**Searching films that contain palladium for a wanted work function**

The task was to find a crystal with a work function of 4.816 eV, within 0.050 eV, among 8 films that contain palladium. Calculations used PBEsol in GPAW 26.7.0, one crystal after another. Earlier calculations gave the mean nearest-neighbour distance of each candidate. The table lists them.

\begin{tabular}{lrrr}
\hline
candidate & crystal structure & film & mean nearest-neighbour distance (Å) \\
\hline
Li2GaPd(110) & F-43m & 10.6 Å & 2.54 \\
PdSe2(010) & Pa-3 & 12.5 Å & 2.46 \\
PdP2(001) & C2/c & 7.5 Å & 2.22 \\
Lu2InPd2(100) & P4/mbm & 7.6 Å & 2.79 \\
PdPt5Ge3(010) & Amm2 & 11.8 Å & 2.48 \\
SrGa2CdPd(110) & P4/nmm & 6.6 Å & 2.69 \\
Fe2CoPd(001) & Cmcm & 4.0 Å & 2.38 \\
Zr4Zn2PdPt(110) & – & 10 Å, Pt at the surface & 2.79 \\
\hline
\end{tabular}

Earlier results for films that contain palladium showed a pattern. Those with a larger mean nearest-neighbour distance mostly had a smaller work function. This guided the choice. Lu2InPd2(100) was calculated first. The work function was 3.450 eV. The result was below the target. We chose Fe2CoPd(001), whose mean nearest-neighbour distance was smaller at 2.38 Å. It gave 4.798 eV. That result lay within the tolerance. This was the crystal looked for, found after two runs.